The question addressed here is the biaxial strain in the (0001) plane needed for the density of YScInN3 (P-3m1) to reach 6.078 g/cm³ within 0.010 g/cm³. It is answered by PBE calculations run in VASP. Calculations are available only at -0.75, 0, +0.75 and +1.5 %.

The first run, at 0 %, gives 6.146 g/cm³.

So far the value is too high. It is known that stretching a crystal usually lowers its density. The next run accordingly used +0.75 % and obtained 6.078 g/cm³. With this result inside the tolerance, the search is complete.